For CsI (CsCl type), the aim is a density of 4.823 g/cm³, within 0.050 g/cm³. The pressure is varied, and each setting is calculated with r2SCAN in VASP. Runs can be carried out at 0, 1.5, 3 and 4.5 GPa, and at no other setting.

The search begins at 4.5 GPa, which yields 5.435 g/cm³.
The value so far is too high. It is known that pressure raises the density. The next run therefore uses 3 GPa, which gives 5.164 g/cm³.
Fitting a straight line through the last two runs suggests about 1.1 GPa. At 1.5 GPa, the nearest available setting, the value is 4.834 g/cm³.
With this value the target is reached within the tolerance. The search is complete.